Calculations with PET-OMAD-S in UPET were run one candidate at a time to find which of 14 crystals that contain tungsten had a Young's modulus of 324 GPa, within 10 GPa. For each candidate, the formation energy was available from previous calculations. These values are listed here.

| candidate | structure | formation energy (eV/atom) |
|---|---|---|
| ZrHfNb2W2 | Pmma | −0.0348 |
| TiTaW2 | P4/mmm | 0.0008 |
| W2Mo5 | C2/m | −0.0024 |
| W2MoSi5Ge | Cm | −0.4193 |
| Pt2Ir2WMo3 | Pmm2 | −0.3339 |
| TaVWC3 | P3m1 | −0.3342 |
| Ta2W2Si5Ge3 | Pm | −0.3202 |
| TaWCN | Cm | −0.7019 |
| ZrWSi3Ge | Amm2 | −0.3563 |
| NbW3 | P4/mmm | −0.0309 |
| TaWSi2C4 | I-4 | 0.2830 |
| WSi2 | P6_222 | −0.3866 |
| Ti2Ta4WC7 | Cm | −0.6926 |
| WMo2Si6 | C222 | −0.5160 |

Earlier results for crystals that contain tungsten showed that those with a higher formation energy mostly had a lower Young's modulus, and this guided the choice of candidates. First, TaVWC3 was calculated, giving a Young's modulus of 397 GPa. That was too high, so a crystal with a higher formation energy came next: ZrHfNb2W2, whose formation energy was −0.0348 eV/atom. It gave 125 GPa. A linear estimate from the last two results placed the target near a formation energy of −0.2538 eV/atom. The closest remaining candidate was Ta2W2Si5Ge3 (−0.3202 eV/atom), which gave 325 GPa. With this result close enough to 324 GPa, the search among the crystals was complete.